This section determines the strain along [100] under uniaxial stress that gives K2Sr3La2O7 (Immm) a volume per atom of 18.20 Å³, within 0.02 Å³, from PBEsol calculations in Quantum ESPRESSO 7.5. The available settings are limited to -1.2, 0, +1.2 and +2.4 %.

A first run at +2.4 % gives a value of 18.30 Å³. So far the result is too high. From physics, stretching a crystal usually gives it more volume. This points to 0 %, and the run gives 18.10 Å³. A linear estimate from the last two runs places the target near +1.2 %. We run the closest available setting, +1.2 %, and obtain 18.20 Å³. The result meets the target of 18.20 Å³ within the tolerance, so the search stops after three runs.